We look for a crystal with an ionisation energy of 7.1 eV, allowing 0.1 eV, among 9 sheets that contain lead. One candidate at a time is calculated with PBE0@PBE in GPAW. The crystal structures were relaxed beforehand with rev-vdW-DF2, a different method from the one used for the values here. For each candidate, the band gap is already known from previous calculations:

```
candidate	form	band gap (eV)
PbO	single layer	4.3
Pb2TeSe	single layer	1.8
PbBr2	3 layers	4.1
SnPbO2	4 layers	2.1
SnPbBr4	single layer	3.8
PbSe	2 layers	2.2
MgPbO2	2 layers	3.3
PbHClO	single layer	5.1
PbSeO3	2 layers	5.1
```

Earlier data on sheets that contain lead show a tendency that helps here. Those with a larger band gap mostly also have a higher ionisation energy, and the next candidate is chosen accordingly.

For PbSe, the first candidate, the calculated ionisation energy is 5.1 eV. The result falls short, and the next choice is PbO, whose band gap of 4.3 eV is larger. It yields 5.8 eV. Because this is too low, we try PbHClO, which has a larger band gap (5.1 eV), and obtain 7.0 eV. This crystal is the one that was looked for, so the search ends here.